### Search among crystals of space group P-4m2 for a chosen minimum direct gap

This section describes a search among 13 crystals of space group P-4m2 for a minimum direct gap of 2.63 eV, within a tolerance of 0.09 eV. Each candidate was calculated in turn with PBE as implemented in CP2K.

From earlier calculations, the volume per atom of each candidate is known. We list these values here.

```
candidate   volume per atom (Å³)
InBP2                       18.2
Si7Ge8Sn                    22.9
ZrHfS4                      20.7
ZrHfO4                      11.4
GaAlSb2                     30.3
CdZnS2                      23.1
ScGaN2                      13.3
Si5Ge6Sn                    23.2
YGaN2                       15.0
ZrHfSe4                     24.2
AlBAs2                      18.6
ZrTiPd2Sn2                  21.2
AlInP2                      23.6
```

Among crystals of space group P-4m2, a larger volume per atom mostly goes with a smaller minimum direct gap, according to earlier results. This guides which candidate to try next.

1. A first calculation for AlBAs2 gives 0.80 eV.
2. Too low a value calls for a smaller volume per atom. The next candidate is ZrHfO4, at 11.4 Å³, and it gives 4.39 eV.
3. Fitting a straight line to the last two results gives a volume per atom of about 14.9 Å³ for the target. The next candidate is YGaN2 (15.0 Å³), the nearest one remaining, which gives 1.66 eV.
4. The linear estimate based on the last two results is a volume per atom of about 13.7 Å³. We therefore calculated ScGaN2, whose volume per atom of 13.3 Å³ is the closest among those left, and obtained 2.62 eV.

With this result, the crystal is identified after four runs.